To find the strain along [110] under uniaxial stress at which the volume per atom of MgF2 (rutile) is 11.19 Å³, within 0.01 Å³, I ran a series of calculations with vdW-DF-C09 in SIESTA 5.4.2. Bear in mind that the calculations can be set up at -0.8, 0, +0.8 and +1.6 % and at no other settings.

To begin with I tried 0 %, which gave 11.08 Å³.

The value so far was too low, and since stretching a crystal usually gives it more volume, the next setting had to lie on the side that corrects this. I chose +1.6 %, which gave 11.19 Å³.

Since this lies within the tolerance, the search was complete after two runs.